**Selecting a crystal from crystals that contain aluminium by its volume per atom**

The task is to identify, among 14 crystals that contain aluminium, a crystal whose volume per atom equals 11.120 Å³ within 0.600 Å³. Calculations are performed with PET-MAD-S 1.6 in UPET for one candidate at a time. The candidates are listed below together with their mean atomic mass, which is known beforehand.

| candidate | structure | mean atomic mass (u) |
|---|---|---|
| AlRe2B2 | Cmmm | 84.2 |
| AlPtMo6 | Pm-3 | 99.7 |
| TaAl4W | P4/mmm | 78.8 |
| ScAl3Ga2N6 | Cm | 29.1 |
| AlGa2SbP2 | Imm2 | 58.4 |
| AlB3As2N2 | Cm | 29.7 |
| Al2Cu3Rh3 | R-3m | 69.2 |
| AlAg6Bi | Pmm2 | 110.4 |
| Zn2AlAgS4 | I-42m | 49.2 |
| AlB5P5N | P31m | 20.8 |
| Y2AlN3 | P-3m1 | 41.1 |
| AlGa5As2N4 | P3m1 | 48.5 |
| Al3GaSb4 | R3m | 79.7 |
| AlIn3Sb3As | Pmmm | 101.5 |

Among crystals that contain aluminium, a higher mean atomic mass has in earlier results mostly gone together with a larger volume per atom. The search uses this to decide which candidate to try.

For Y2AlN3, with which the search opens, the result is 12.515 Å³. Since the result lies above the target, we turn to a crystal with a lower mean atomic mass, namely AlB3As2N2 at 29.7 u. It gives 10.947 Å³. The crystal therefore matches the target within the tolerance and is the one the search was looking for.